**Finding the pressure that gives NbW (CsCl type) a desired volume per atom**

At which pressure does the volume per atom of NbW (CsCl type) come to 16.00 Å³, within a tolerance of 0.05 Å³? To answer this, a series of PBEsol calculations was run in CP2K 2026.2. Calculations are available only at 0, 4, 8 and 16 GPa, so the answer can be given only in terms of these settings.

At 0 GPa, the initial run produces 16.50 Å³. The present value is too high. Given that pressure lowers the volume per atom, the appropriate step is towards 8 GPa, and the run at that setting returned 16.01 Å³. This lies within the tolerance of the target, and the search therefore ends here.